### Searching crystals of three elements for a target minimum direct gap

Which of 13 crystals of three elements had a minimum direct gap of 1.36 eV, within 0.10 eV? To find out, we calculated the minimum direct gap of one candidate at a time, using PBEsol in ABINIT 10.8.3.

Earlier calculations had given us the formation energy for each candidate. The table below lists them.

| candidate | structure | formation energy (eV/atom) |
|---|---|---|
| MgZn4O5 | R3m | -1.7043 |
| Si4SnC5 | Imm2 | -0.0133 |
| ZrGeO3 | cubic perovskite | -2.0853 |
| Cs2HgF4 | I4/mmm | -2.2521 |
| Y3TaO7 | C222_1 | -3.5079 |
| Ga5AsP4 | R3m | -0.3851 |
| TaAlO4 | C2/m | -3.0250 |
| GeSnO4 | Cmmm | -1.6730 |
| TiSi2O6 | C2 | -2.9131 |
| ZrCoBi | half-Heusler | -0.4929 |
| LiNbF6 | R-3 | -3.1552 |
| Be4TeO7 | F-43m | -2.2052 |
| Al4AsP3 | R3m | -0.5358 |

Among crystals of three elements, a higher formation energy had mostly gone together with a smaller minimum direct gap in earlier results. This pattern helped us decide which candidate to try.

1. We started with ZrCoBi. Its minimum direct gap was 1.73 eV.
2. The last value was too high, so we looked for a higher formation energy. With -0.3851 eV/atom, Ga5AsP4 fit, and it gave 1.28 eV.

That was close enough, and we had found the crystal we were after.